Identification of a crystal with a specified density among crystals that contain titanium

From a set of 10 crystals that contain titanium, a crystal with a density of 4.437 g/cm³, within 0.100 g/cm³, is to be found by successive BLYP calculations with VASP. The mean atomic mass of each candidate, known beforehand, is listed below.

\begin{tabular}{lrr}
\hline
candidate & structure & mean atomic mass (u) \\
\hline
Ti2NbN3 & P-3m1 & 38 \\
ZrTi3C4 & Cmmm & 35 \\
Ti2O3 & R-3c & 29 \\
Sr2TiSnO6 & P4/mmm & 44 \\
TiMoCN & R3m & 42 \\
HfTi2N & Cmmm & 72 \\
Ti3Ru2W & P4/mmm & 88 \\
Ba2TiSnO6 & P4/mmm & 54 \\
Ti3Al2W & P4/mmm & 64 \\
PbTiO3 & cubic perovskite & 61 \\
\hline
\end{tabular}

Candidates are selected on the basis that, for crystals that contain titanium, earlier results mostly link a higher mean atomic mass with a higher density. For Ti3Ru2W, chosen as the starting candidate, the density is found to be 9.365 g/cm³. As the result is too high, Ti2O3 is calculated next, its mean atomic mass of 29 u being lower. It yields 4.394 g/cm³. This result is within the tolerance, so this crystal was identified as the one sought.